**Adjustment of strain along [0001] under uniaxial stress to a target uniaxial stress in Mo2TeSeS2 (P3m1)**

For Mo2TeSeS2 (P3m1), the strain along [0001] under uniaxial stress is sought at which the uniaxial stress equals -1.366 GPa within a tolerance of 0.100 GPa. The calculations use PET-MAD-S 1.6+D3(BJ) in UPET 0.3.1. At settings other than -2, -1, +1 and +2 %, no runs could be done.

The first run, at +1 %, gives 0.444 GPa. The current result is too high, and more stretching needs more tensile stress. This fixes the side on which the next setting is chosen. At -1 % the calculation gives -0.632 GPa. A linear estimate from the last two results places the target near -2.4 %. The run is made at -2 %, the closest available setting, and yields -1.341 GPa. The deviation from the target is now within the tolerance, and the search is concluded.

For reference, the complete sequence of runs is given below.

<table>
<tr><th>strain (%)</th><th>uniaxial stress (GPa)</th></tr>
<tr><td>1</td><td>0.444</td></tr>
<tr><td>-1</td><td>-0.632</td></tr>
<tr><td>-2</td><td>-1.341</td></tr>
</table>